Screening crystals that contain selenium by band gap

Task: find, among 12 crystals that contain selenium, a crystal whose band gap is 1.412 eV (tolerance 0.090 eV). Method: rSCAN, program: GPAW, one candidate per run. The structures used here are those relaxed with PBEsol. The mean atomic mass is already known for each candidate and is listed below.

| candidate | structure | mean atomic mass (u) |
|---|---|---|
| NaScSe2 | R-3m | 56.47 |
| NaInSe2 | R-3m | 73.94 |
| Zr2Hf2TeSe3S4 | P1 | 86.02 |
| Cs3RbSe6 | Cm | 95.80 |
| Hg2TeSe | P-4m2 | 151.94 |
| ZrHfTeSeS2 | C2 | 90.07 |
| Zn2SeS | P3m1 | 60.45 |
| AlGaIn2Se6 | P-6m2 | 80.02 |
| MgCd2SeS2 | Imm2 | 65.37 |
| CdSe | zinc blende | 95.69 |
| Na3CaBiSe4 | P-43m | 70.43 |
| BeCdSeS | P3m1 | 58.11 |

The choice is guided by earlier results for crystals that contain selenium: in these, a higher mean atomic mass mostly comes with a smaller band gap.

First candidate: BeCdSeS, with 2.397 eV.

Too high. Next is a crystal with a higher mean atomic mass, namely ZrHfTeSeS2 (90.07 u), which gives 1.412 eV.

This crystal meets the target 1.412 eV within the tolerance, so it is the one sought. The search ends after two runs.